Question: at what pressure is the band gap of MgCdSn2O6 (R3) equal to 3.431 eV, within 0.020 eV? Method: HSE06@PBE calculations with GPAW. The structures used here come from an earlier relaxation with PBEsol, a different method. Keep in mind that runs can be done at 0, 2.5, 5 and 10 GPa and nowhere in between.

The first run, at 0 GPa, gives 3.334 eV. The first result, taken at an end of the range, was too low. That leaves settings on one side only, so we go on with 2.5 GPa, which yields 3.421 eV. This is within the tolerance, so the search stops here.